**Target maximum zone-centre phonon frequency without LO shift: a search over crystals of space group Amm2**

Calculations with PET-MAD-S 1.6 in UPET 0.3.1 are run on 9 crystals of space group Amm2, one after the other, until one has a maximum zone-centre phonon frequency without LO shift of 467.88 cm⁻¹ within 20.00 cm⁻¹.

The volume per atom of each candidate is known from earlier calculations:

\begin{tabular}{lr}
\hline
candidate & volume per atom (Å³) \\
\hline
ZrTi2TaSi8 & 14.848 \\
GaIn3Sb3P & 30.956 \\
BaLaAuSi3 & 24.119 \\
ZnHg3Se4 & 27.857 \\
ZnHg3S4 & 24.335 \\
Sc2Ga3InN6 & 10.647 \\
ZnHg3Te4 & 33.653 \\
Na4Au2SbAs & 24.299 \\
ZrHf2TiN2 & 14.747 \\
\hline
\end{tabular}

The choice is guided by earlier results for crystals of space group Amm2. In these, the maximum zone-centre phonon frequency without LO shift is mostly lower where the volume per atom is larger.

A first calculation on Na4Au2SbAs gives 211.38 cm⁻¹. This is too low. A crystal with a smaller volume per atom is next: ZrHf2TiN2, with 14.747 Å³. It gives 579.18 cm⁻¹. Too high. Next is ZrTi2TaSi8, whose volume per atom is larger at 14.848 Å³. The result is 460.51 cm⁻¹. This is the crystal sought. The search ends after three runs.